## The share of Si replaced by C at which Si (diamond) reaches a target maximum zone-centre vibration frequency

The question here is which share of Si replaced by C gives Si (diamond) a maximum zone-centre vibration frequency of 661 cm⁻¹, within 40 cm⁻¹. We calculate the maximum zone-centre vibration frequency with PBE, using ABINIT. We can only run the calculations at 0, 37.5, 87.5 and 100 %.

We start at 100 % and obtain 1294 cm⁻¹. I start at one end of the range, and the result is too high. This leaves settings on one side only. With 37.5 %, the value becomes 645 cm⁻¹. Since the value is within the tolerance, the search ends. An interpolation between the runs gives about 39.0 % as the setting for exactly 661 cm⁻¹.